The aim is to find the biaxial strain in the (0001) plane at which the band gap of W4Se7S (P3m1) reaches 0.69 eV, within 0.01 eV. Calculations with rev-vdW-DF2 in CP2K answer this. The crystal structures had been relaxed with PBE+D3(BJ) before these calculations. The calculations are available only at the following settings: -2, -1, 0, +1 and +2 %.

The first run, at -1 %, gives 0.73 eV.

The value exceeds the target. A second setting, +1 %, is tried to see how the result responds. It gives 0.69 eV.

With this result, the target of 0.69 eV is met within the tolerance. The search is complete.